Matching a wanted density within crystals of two elements

This search runs through 9 crystals of two elements one by one. It stops at a density of 2.00 g/cm³, within 0.40 g/cm³. All calculations use r2SCAN in the unnamed code.

The mean atomic mass of all candidates is already at hand:

| candidate | structure | mean atomic mass (u) |
|---|---|---|
| TaNb3 | P4/mmm | 114.92 |
| Ca2Si | Pnma | 36.08 |
| HgSe | wurtzite | 139.78 |
| NiPt | P4/mmm | 126.89 |
| Cu2Sn3 | P-3m1 | 96.64 |
| Nb3Rh | Pm-3n | 95.41 |
| Pd5Sn | R32 | 108.47 |
| Hf3N4 | Fd-3m | 84.50 |
| BaCa5 | C2/m | 56.29 |

For crystals of two elements, mean atomic mass and density tend to rise together. Earlier results show a higher mean atomic mass mostly paired with a higher density. This steers the choice.

The opening candidate, NiPt, yields 16.07 g/cm³. Too high. Ca2Si, with a lower mean atomic mass of 36.08 u, comes next. It yields 2.18 g/cm³. This is the crystal sought. The search ends.